Identification of a crystal with a target defect formation energy among point defects in crystals that contain phosphorus

The question to be answered is which of 12 point defects in crystals that contain phosphorus has a defect formation energy of 2.789 eV, within 0.200 eV. The defect formation energy is calculated for one candidate at a time with PET-OMAD-S+D3(BJ) in UPET. For each candidate, the outward shift of the neighbours has been calculated previously. These values are collected in the table.

```
candidate	crystal structure	defect	mean outward shift of neighbours (Å)
In2AsP	Pm	As vacancy (site 3 of 3), cell of 23 atoms	-0.3
Ca3Ag3AsP2	P-62m	Ag vacancy, cell of 26 atoms	0.0
Cu3PSe4	Pmn2_1	P vacancy, cell of 31 atoms	-0.3
AlGaInP3	Imm2	P vacancy (next to 2 Al and 2 Ga), cell of 29 atoms	-0.2
AlGa6P4N3	R3m	Al-on-Ga antisite (site 2 of 6), cell of 42 atoms	0.0
AlGa2AsP2	Cm	Ga vacancy (next to 2 As and 2 P), cell of 35 atoms	-0.3
Al4SbP3	Cm	Al vacancy (site 4 of 4), cell of 31 atoms	-0.2
Al6As3PN2	P31m	P-on-N antisite, cell of 36 atoms	0.3
TaNbP2	Pc	Ta-on-Nb antisite, cell of 32 atoms	0.0
Al4SbAs2P	Pm	Al vacancy (next to 3 As and 1 Sb), cell of 31 atoms	-0.3
Ga4As3P	Amm2	As vacancy (site 1 of 2), −1.5% biaxial strain in the (001) plane, cell of 47 atoms	-0.4
Ga2AsP	R3m	Ga vacancy (next to 1 As and 3 P), cell of 27 atoms	-0.3
```

Earlier results for point defects in crystals that contain phosphorus show that those with a larger outward shift of the neighbours mostly have a lower defect formation energy. This is used to guide the choice of the next candidate.

For the Al-on-Ga antisite in AlGa6P4N3, taken first, the defect formation energy comes out as -0.199 eV. This is too low, so a crystal with a smaller outward shift of the neighbours is taken next: the As vacancy in Ga4As3P, whose outward shift of the neighbours is -0.4 Å. It gives 2.765 eV. This result is within the tolerance of the target, so the search among the crystals is complete.